### Which of the films with (100) faces that contain selenium has the wanted electron affinity: work so far

We are looking for a crystal among 12 films with (100) faces that contain selenium whose electron affinity is 3.929 eV, to within 0.040 eV. Each candidate is calculated with HSE06@PBE in GPAW, one after the other. The crystal structures were relaxed beforehand with PBEsol, a different method from the one used for these values.

The table below lists the band gap of each candidate, taken from earlier calculations.

| candidate | crystal structure | film | band gap (eV) |
|---|---|---|---|
| Pb5TeSe4(100) | C2/m | 12.6 Å | 1.1 |
| BiSbSe3(100) | Pnma | 11.6 Å | 1.4 |
| Bi2Se2O(100) | P4/nmm | 4.0 Å | 1.9 |
| Pb2SeS(100) | P4/nmm | 8.6 Å | 1.6 |
| LiGaSeS(100) | Pmn2_1 | 9.7 Å | 2.9 |
| Ag2Se(100) | Cmcm | 6.9 Å | 1.9 |
| Pb5Te2Se3(100) | C2/m | 12.7 Å | 1.4 |
| CdPbSe2(100) | Pmn2_1 | 4.0 Å | 1.6 |
| Zn3Te2Se(100) | Imm2 | 8.4 Å | 2.8 |
| CsRbSe(100) | P4/nmm | 5.7 Å | 2.3 |
| Zn3SeS2(100) | Imm2 | 9.6 Å | 3.4 |
| Zn6Te5Se(100) | C2 | 6.4 Å | 2.3 |

Among films with (100) faces that contain selenium, a larger band gap has mostly gone together with a smaller electron affinity in earlier results. That trend helps decide which candidate to try next.

1. We started with BiSbSe3(100), which gives 4.083 eV.
2. That is too high, so the next candidate should have a larger band gap. We chose CdPbSe2(100), whose band gap is 1.6 eV, and it gives 3.918 eV.

This crystal meets the target within the tolerance, so no further candidates were needed after two runs.